We have 8 crystals that contain yttrium and want the one with a Young's modulus of 108.0 GPa, allowing 8.0 GPa. The Young's modulus is calculated with PET-OMat-S in UPET 0.3.1 for one candidate at a time.

The table below lists the mean nearest-neighbour distance for each candidate, taken from earlier calculations.

```
candidate          mean nearest-neighbour distance (Å)
YHfNbAl (Pmm2)                                   3.012
RbYCr2O6 (P4/mmm)                                2.075
Y2AlN3 (I4/mmm)                                  2.127
YGaN2 (P-6m2)                                    2.187
YNiPt4 (Cmmm)                                    2.653
Y2Sc3InSb6 (Cm)                                  2.986
Y3Sc3GaN7 (R3m)                                  2.306
Y4MgScRu2 (R-3m)                                 3.050
```

Earlier results tell us something useful here: among crystals that contain yttrium, the Young's modulus is mostly lower when the mean nearest-neighbour distance is larger. The choice of candidates follows this trend.

For YHfNbAl, our first candidate, the calculation gives 38.0 GPa. The value is too low, so we choose Y2Sc3InSb6, which has a smaller mean nearest-neighbour distance of 2.986 Å. The calculation gives 60.5 GPa. Too low. Next is Y3Sc3GaN7, whose mean nearest-neighbour distance is smaller, at 2.306 Å. Its result is 235.2 GPa. The value is too high, so we choose YNiPt4, which has a larger mean nearest-neighbour distance of 2.653 Å. The calculation gives 179.5 GPa. This is where the search stops without a match. Going by the results so far and the rule we used to pick candidates, the crystal we want should have a mean nearest-neighbour distance between 2.653 Å and 2.986 Å. None of the untried candidates falls in that window. The closest we got was Y2Sc3InSb6, with 60.5 GPa.